## Which of the crystals of two elements has the wanted mean nearest-neighbour distance

The task: among 8 crystals of two elements, find a crystal with a mean nearest-neighbour distance of 1.9676 Å, within 0.0100 Å. The unnamed code with PBE calculates one candidate after another.

The table below lists the mean atomic mass of each candidate, which is already known:

```
candidate         mean atomic mass (u)
ZnS (wurtzite)                   48.72
Ta3Cu5 (P-6m2)                  107.57
FeSi (P6/mmm)                    41.97
IrSn4 (Ccce)                    133.41
V2O3 (R-3c)                      29.98
Ga13Ge2 (R-3m)                   70.11
Co9Rh (Amm2)                     63.33
TiAs (NiAs type)                 61.39
```

Earlier results for crystals of two elements show that those with a higher mean atomic mass mostly have a larger mean nearest-neighbour distance, and this guides the choice of the next candidate.

For Co9Rh, the first candidate, the calculated mean nearest-neighbour distance is 2.4738 Å.

Too high, so we pick a crystal with a lower mean atomic mass, namely V2O3 at 29.98 u. It yields 1.9712 Å.

The crystal thus fulfils the condition, and the search ends after two runs.